It was to be determined which of 11 crystals that contain lead has an effective electron mass of 0.217 mₑ within 0.010 mₑ. Candidates were calculated one after the other using CP2K 2026.2 at the PBEsol level. The calculations were based on structures relaxed in advance with r2SCAN.

Values of band gap from earlier calculations are collected below for all candidates.

```
candidate            band gap (eV)
Pb4TeSO10 (Cm)                1.65
Pb2TeO5 (C2/m)                1.54
Ba2Sn3PbO9 (P4/mmm)           0.77
Sr2ZrPbO6 (Fm-3m)             2.68
Sr2ZrPbO6 (I4/m)              2.47
BaSn2PbO6 (Pmm2)              0.80
Hg2PbTe2Se (Cm)               0.35
CdHgPbTe2Se (Cm)              0.53
WPbO5 (Pm)                    0.89
BaZr2PbO6 (Pmm2)              3.26
Pb2SO5 (C2/m)                 3.01
```

Among crystals that contain lead, a larger band gap has mostly been found together with a larger effective electron mass in earlier results. The choice of the next candidate is guided by this.

The first candidate was CdHgPbTe2Se, for which an effective electron mass of 0.203 mₑ was obtained. A result below the target was obtained, so Ba2Sn3PbO9 was selected, having a larger band gap of 0.77 eV. The calculation gave 0.189 mₑ. Against expectation, the value for Ba2Sn3PbO9 lies further from the target. Evidently the band gap does not determine the outcome alone. The search was continued. A result below the target was obtained, so WPbO5 was selected, having a larger band gap of 0.89 eV. The calculation gave 0.537 mₑ. The value exceeds the target. Accordingly, BaSn2PbO6, whose band gap is smaller at 0.80 eV, was calculated next and yielded 0.218 mₑ. This crystal is therefore the one that was sought, and the search is ended.